At which biaxial strain in the (111) plane does the mean nearest-neighbour distance of CoSi2 (fluorite) come to 2.319 Å, within 0.001 Å? This is answered by SevenNet-l3i5 calculations carried out in SevenNet. The settings available for runs are limited to -1.5, -1, -0.5 and 0 %.

At -1 %, a value of 2.314 Å is obtained.

It is known that stretching a crystal usually moves its atoms apart. With the current value too low, 0 % was therefore chosen next, and 2.324 Å was obtained.

A linear estimate from the last two runs puts the target near -0.50 %. At -0.5 %, the closest setting available, 2.319 Å is obtained.

The target of 2.319 Å is thus met within the tolerance, and the search is concluded after three runs.